## Finding the pressure that gives ZnHgSe2 (P3m1) the wanted volume per atom

For ZnHgSe2 (P3m1), we search for the pressure that gives a volume per atom of 24.344 Å³, with a tolerance of 0.090 Å³. The calculations use r2SCAN in VASP 6.6.1. You can pick from 0, 1.5, 3 and 4.5 GPa, and no other settings are possible for the runs.

Our starting point is 0 GPa, with a result of 26.060 Å³.
It helps to remember that pressure lowers the volume per atom. Our value is too high, so 1.5 GPa is the next setting on the right side, and it gives 25.403 Å³.
The linear estimate from the last two runs is about 3.9 GPa. At 4.5 GPa, the nearest available setting, we get 24.304 Å³.
We stop at 4.5 GPa, where the value of 24.304 Å³ meets the target. In total we made three runs.

To keep track of what was done, the runs are summarised here in the order they were made.

```
pressure (GPa)  volume per atom (Å³)
0                             26.060
1.5                           25.403
4.5                           24.304
```